Finding the share of Ti replaced by V at which the lattice parameter a of Ti2N (I4_1/amd) is 4.1220 Å, within 0.0060 Å, took several MACE-MPA-0 calculations in MACE 0.3.16, which I describe below. I should add that I can only run the calculations at 0, 5, 12.5 and 25 % and at nothing in between.

My starting point was 0 %, and the result there was 4.1712 Å. With the first run at the very end of the range and its value too high, there was just one direction left to go. 5 % came next and gave 4.1579 Å. From a linear estimate based on the last two runs, the target should lie near 18.5 %, so I went to the nearest available setting, 12.5 %, and got 4.1377 Å. The change was in the right direction, only too small, so I moved further to 25 %. That gave 4.1095 Å. The search ended without a match. The target of 4.1220 Å lies between the results for the neighbouring settings 12.5 % and 25 %, but neither comes within the tolerance. 25 % is the closer one, giving 4.1095 Å. Interpolating linearly between the two, the target would be reached at about 19.5 %.

For reference, the table below lists every run from above in the order it was done.

| share replaced (%) | a (Å) |
|---|---|
| 0 | 4.1712 |
| 5 | 4.1579 |
| 12.5 | 4.1377 |
| 25 | 4.1095 |